The change in volume per atom of point defects in crystals that contain oxygen and the search for a target value

Among 11 point defects in crystals that contain oxygen, we search for one with a change in volume per atom of -0.98 % within 0.20 %, calculating each candidate separately with SevenNet-l3i5 in SevenNet.

Earlier calculations give the following values of distance to the site's neighbours for the candidates.

| candidate | crystal structure | defect | mean distance to neighbours (Å) |
|---|---|---|---|
| Li2HfWO6 | R3 | Zn-doped, cell of 40 atoms | 1.99 |
| Li8SnO6 | R-3 | 12.5% Pb | 2.42 |
| SrBi2O6 | P-31m | S-doped, cell of 27 atoms | 2.53 |
| TiIrO4 | Cmmm | 3.12% N | 2.00 |
| SrWO4 | I4_1/amd | 25% V | 1.74 |
| MgWO4 | P2/c | Te-doped, cell of 24 atoms | 1.98 |
| HfO2 | P4_2/nmc | Ta-doped, cell of 24 atoms | 1.93 |
| GaCuO2 | P6_3/mmc | N-doped, cell of 32 atoms | 1.94 |
| ZnO | P4_2/mnm | N-doped, cell of 32 atoms | 1.96 |
| SrCaCu2O4 | I4/mmm | 12.5% Au | 2.05 |
| YTaO4 | C2/c | Mo-doped, cell of 24 atoms | 1.92 |

For point defects in crystals that contain oxygen, earlier results show that a larger distance to the site's neighbours mostly goes with a larger change in volume per atom, and the choice of candidates followed this trend.

For the first candidate, SrCaCu2O4 with 12.5% Au, the result is 2.14 %.

This is too high, so a crystal with a smaller distance to the site's neighbours is next: Ta-doped HfO2, whose distance to the site's neighbours is 1.93 Å. It gives -0.92 %.

The search stopped here, since this crystal gives the required value within the tolerance.